Let's search 11 crystals that contain molybdenum for one whose formation energy comes to −1.11 eV/atom, within 0.04 eV/atom, calculating one candidate at a time with PBEsol in VASP 6.6.1. Earlier calculations have the mean nearest-neighbour distance for all the candidates, listed below.

```
candidate    structure  mean nearest-neighbour distance (Å)
WMo3             Fm-3m                                 2.72
ZrVMoN3           I4mm                                 2.06
Nb2WMoO10        P-4m2                                 1.81
V3MoSi2           Fmm2                                 2.46
Li12CrMoN8       P-4m2                                 1.93
TaNbMo2           C2/m                                 2.74
TiTaMoP3          P3m1                                 2.47
Ti2WMoSi8         C222                                 2.50
NbW2Mo            P4mm                                 2.74
W3Mo3B2P2         Amm2                                 2.26
Nb2AlCo7Mo3        R3m                                 2.44
```

Here is what guides the choice: among crystals that contain molybdenum, a larger mean nearest-neighbour distance mostly goes with a higher formation energy, going by earlier results.

1. The first candidate is Nb2AlCo7Mo3, and it gives −0.15 eV/atom.
2. The value is too high. A crystal with a smaller mean nearest-neighbour distance is taken next, ZrVMoN3 (2.06 Å), and gives −1.09 eV/atom.

Here we have it: this crystal is the one we wanted.